One at a time, candidates from 11 crystals of space group Cm are calculated with PBEsol in GPAW, until one shows an effective electron mass of 0.12 mₑ within 0.01 mₑ. The table below lists the minimum direct gap of every candidate, taken from earlier calculations.

| candidate | minimum direct gap (eV) |
|---|---|
| Cd4Se3S | 0.61 |
| MgZn5O6 | 1.05 |
| MgTi2ZnO6 | 3.67 |
| Al3InCd2O8 | 1.26 |
| Mg4Zn3O7 | 2.55 |
| Rb3Ge3I6Br2Cl | 0.51 |
| Cs3Bi7Se12 | 0.53 |
| Al2InAs2P | 1.26 |
| Al2InAs3 | 1.05 |
| CsSrBr3 | 4.40 |
| InAlSb2 | 0.48 |

The choice is guided by a trend seen in earlier results for crystals of space group Cm: those with a larger minimum direct gap mostly show a larger effective electron mass.

First, Cs3Bi7Se12 is calculated. Its effective electron mass is 0.20 mₑ.

The result is above the target. The next candidate, InAlSb2, has a smaller minimum direct gap of 0.48 eV and gives 0.04 mₑ.

Since the value is too low, the search turns to a larger minimum direct gap, choosing Rb3Ge3I6Br2Cl (0.51 eV). It gives 0.12 mₑ.

This is the crystal the search was looking for, found after three runs.